Finding the share of In replaced by Ga that gives InSe (single layer) a chosen in-plane Young's modulus

Using SevenNet-l3i5 in SevenNet 0.13.0, we look for the share of In replaced by Ga that brings the in-plane Young's modulus of InSe (single layer) to 39.7 N/m, within 0.4 N/m. Calculations are available at 0, 16.7, 50, 83.3 and 100 % and at no other settings.

We start at 50 %. This gives 43.5 N/m. That is too high. To find out which way to move, a second run at 100 % is needed. It gives 47.5 N/m. The last two runs define a straight line, which crosses the target at about 3 %. At 0 %, the nearest available setting, the result is 39.5 N/m. With this result close enough to 39.7 N/m, the search ends after three runs.